Setting the pressure to reach a wanted lattice parameter a for LaMnSbO (P4/nmm)

The task: find the pressure at which LaMnSbO (P4/nmm) has a lattice parameter a of 4.3042 Å, give or take 0.0040 Å. Each trial is a PET-OMat-S calculation run in UPET 0.3.1. Only the settings 0, 2, 4 and 6 GPa are open to us, so we work with these.

Our first try is at 0 GPa, and it comes out at 4.3654 Å.

With the result too high, we use a piece of physics: pressure usually shortens the lattice parameters. That puts the next setting at 4 GPa, and the calculation gives 4.3031 Å.

That is within the tolerance of the target, so no further runs are needed.